I was looking for one among 9 crystals that contain lanthanum with a formation energy of −1.058 eV/atom, to within 0.060 eV/atom. Each candidate was calculated in turn in GPAW using PBEsol.

For each candidate, the mean nearest-neighbour distance from earlier calculations is shown in the table.

| candidate | mean nearest-neighbour distance (Å) |
|---|---|
| LaMg2SbO6 (R-3) | 2.05 |
| La2FeO4 (I4/mmm) | 2.13 |
| LaTlSe2 (R-3m) | 3.07 |
| La5Sb3 (P6_3/mcm) | 3.22 |
| LaMgNO (P4/mmm) | 2.33 |
| LaRu2BiO6 (R32) | 2.09 |
| KLaHfNbO6 (F-43m) | 2.17 |
| Ba2LaNbO6 (P4/mmm) | 2.26 |
| LaLuS3 (Pnma) | 2.66 |

Earlier results for crystals that contain lanthanum showed that those with a larger mean nearest-neighbour distance mostly had a higher formation energy, so I used that to guide the choice. The first candidate was Ba2LaNbO6, and its formation energy came out as −2.839 eV/atom. The result fell short, so the next pick was La5Sb3, which has a larger mean nearest-neighbour distance (3.22 Å). That gave −1.026 eV/atom. That matched the target of −1.058 eV/atom within the tolerance, which made this crystal the answer.